I wanted to find the biaxial strain in the (11-20) plane at which Ge3Bi2O9 (P6_3/m) had a volume per atom of 14.2 Å³, to within 0.1 Å³, and ran PET-OMAD-S+D3(BJ) calculations in UPET 0.3.1 to find it. Only the settings -3.6, -2.4, -1.2 and 0 % were available for runs, so I could not check anything in between.

The starting point was 0 %, and the run there gave 14.4 Å³. Since stretching a crystal usually gives it more volume and the current value was too high, the next run went to −1.2 %. That run gave 14.2 Å³. That matched the target of 14.2 Å³ within the tolerance, so I stopped.